**Finding the pressure that gives Ta3NbRu4 (I4/mmm) its target mean nearest-neighbour distance**

At which pressure does the mean nearest-neighbour distance of Ta3NbRu4 (I4/mmm) hit 2.7151 Å, within 0.0020 Å? We find out by running SevenNet-l3i5 calculations in SevenNet 0.13.0. Keep in mind that the calculations can only be done at 0, 4, 8, 12 and 16 GPa.

The first run, at 0 GPa, gives 2.7319 Å. So far the result is too high. We know that pressure usually brings the atoms closer together, so that points to 8 GPa as the next setting. It gives 2.7138 Å. That is inside the tolerance, so the search stops here after two runs.